**Determination of the share of In replaced by Al at which In2TeSe (single layer) attains a prescribed lattice parameter a**

Calculations with MACE-MPA-0+D3(BJ), performed in MACE 0.3.16, are used to find the share of In replaced by Al that brings the lattice parameter a of In2TeSe (single layer) to 3.9640 Å within 0.0100 Å. Runs are possible at 0, 16.7, 50, 83.3 and 100 % only, and no other settings were considered.

At 50 %, a value of 4.0300 Å is obtained. With the value too high and the direction of change not yet known, a second setting, 16.7 %, is tried. This gives 4.1251 Å. A linear estimate from the last two runs places the target at about 73 %. The calculation is therefore performed at 83.3 %, the closest available setting, and yields 3.9704 Å. Since the deviation from 3.9640 Å is within the tolerance, this setting was accepted and the search was terminated after three runs.